Which of 11 crystals of space group R3m has a density of 4.95 g/cm³, within 0.20 g/cm³? The density is calculated with PBE in the unnamed code for one candidate at a time.

The candidates and their known mean atomic mass are listed in the table below.

| candidate | mean atomic mass (u) |
|---|---|
| MgSn2N2 | 57.9 |
| Al3Si2I | 44.0 |
| NaH | 12.0 |
| H3ClO | 10.9 |
| WH3Cl4 | 41.1 |
| Al5N | 24.8 |
| TaSi2 | 79.0 |
| Ga4BAs3 | 64.3 |
| Sb3S2 | 85.9 |
| GaP | 50.3 |
| Co8Si15 | 38.8 |

For crystals of space group R3m, earlier results indicate that the mean atomic mass and the density mostly rise together: a higher mean atomic mass tends to accompany a higher density. The choice of candidates follows this. For Al3Si2I, the first candidate, the calculation gives 3.33 g/cm³. This result is too low, so the next candidate has a higher mean atomic mass: MgSn2N2, with 57.9 u. It gives 4.60 g/cm³. The last two results, joined by a straight line, point to a mean atomic mass of about 61.7 u. Ga4BAs3, with 64.3 u, is the closest remaining candidate and gives 5.09 g/cm³. This is the crystal that was looked for, and the search ends.